From a pool of 11 crystals of space group Imm2, one candidate at a time is calculated with LDA in VASP, with the goal of finding an effective hole mass of 1.160 mₑ to within 0.010 mₑ. The band gap of each candidate, known from earlier calculations, is listed below.

| candidate | band gap (eV) |
|---|---|
| Ba2SrCaTi4O12 | 1.92 |
| Al2GaAs3 | 1.30 |
| MgZnCdTe3 | 1.27 |
| Li2Bi2Se3S | 0.42 |
| Al3SbAsP | 0.98 |
| B3SbAsP | 0.48 |
| MgZn2Te3 | 1.55 |
| ZnCdHgS3 | 0.56 |
| AlIn2AsP2 | 1.03 |
| Sc3AlInN5 | 0.71 |
| Ga3SbAsP | 0.29 |

The choice of candidates is guided by the observation, from earlier results for crystals of space group Imm2, that a larger band gap tends to coincide with a larger effective hole mass. For the first candidate, MgZnCdTe3, the calculated effective hole mass is 0.233 mₑ. The result is below the target, so Ba2SrCaTi4O12, with a larger band gap of 1.92 eV, is calculated next and gives 1.153 mₑ. The target is reproduced within the tolerance, and this crystal is accordingly selected.